**Choosing the strain along [001] under uniaxial stress that gives Ti3NbSi2Ge2 (Pmmm) a target volume per atom**

The strain along [001] under uniaxial stress is varied until the volume per atom of Ti3NbSi2Ge2 (Pmmm) lies within 0.004 Å³ of 15.428 Å³. The volume per atom is obtained with PBEsol in CP2K 2026.2. Only the settings -2, -1, 0, +1 and +2 % are available for calculation.

At 0 %, the first run yields 15.406 Å³.
The search has so far given a value that is too low. We used the fact that stretching a crystal usually gives it more volume to choose the next setting. That setting is +1 %. The result is 15.429 Å³.
The deviation from 15.428 Å³ is within the tolerance. In total, the search took two runs.
Interpolating between the runs, the exact target of 15.428 Å³ lies at about +0.96 %.